Which of 13 crystals of space group Imm2 has a Debye temperature of 523 K, within 20 K? To find out, the Debye temperature is calculated with PBEsol in the unnamed code, one candidate at a time.

The table below gathers the volume per atom of each candidate, taken from earlier calculations.

| candidate | volume per atom (Å³) |
|---|---|
| TiZn2Ni2SiO8 | 9.913 |
| ZrHfTiN3 | 10.915 |
| GaIn4As2P3 | 25.350 |
| YSc2In2N5 | 12.350 |
| NbMoN2 | 10.260 |
| In5Sb2P3 | 28.733 |
| Ti3Al3CoIr2Ru3 | 13.447 |
| In3SbAsP | 29.235 |
| CsRbO2 | 23.535 |
| CsRb5O6 | 22.241 |
| TiTaSiC3 | 9.827 |
| MgZn4S4O | 17.768 |
| MgCdHg3Te5 | 34.208 |

For crystals of space group Imm2, previous calculations show that those with a larger volume per atom usually have a lower Debye temperature, and the search makes use of this trend.

The calculation begins with TiTaSiC3 and returns 711 K. That is too high, so the next candidate should have a larger volume per atom: Ti3Al3CoIr2Ru3, with 13.447 Å³. It gives 514 K. That falls inside the tolerance, so this is the crystal the search set out to find.